### Which of the crystals of space group P3m1 has the formation energy we want

The goal is to find, among 13 crystals of space group P3m1, one with a formation energy of −0.4322 eV/atom to within 0.0500 eV/atom. We compute the formation energy candidate by candidate, using PET-MAD-S 1.6 in UPET. The table gives the mean atomic mass for all the candidates, known beforehand.

```
candidate    mean atomic mass (u)
ScAl2BN4                       21
Zn4Te2SeS                      78
GaIn2Sb3                      111
AlIn2N3                        50
CdPbSe2                       119
Si2Sn                          58
TaWMo2N4                       77
Al3Ga3As2N4                    41
MgZnAsCl                       50
AlIn5As6                       88
Ge2Pb5C3                      122
Ta2VCN2                        75
GaInP2                         62
```

Earlier results for crystals of space group P3m1 show that those with a higher mean atomic mass mostly have a higher formation energy, so we use that to choose.

Our first calculation is for ScAl2BN4, which comes to −1.2452 eV/atom.

The result lies below the target. The next candidate therefore has a higher mean atomic mass, namely GaInP2 at 62 u, and gives −0.4022 eV/atom.

That matches −0.4322 eV/atom, so the search ends here after two runs.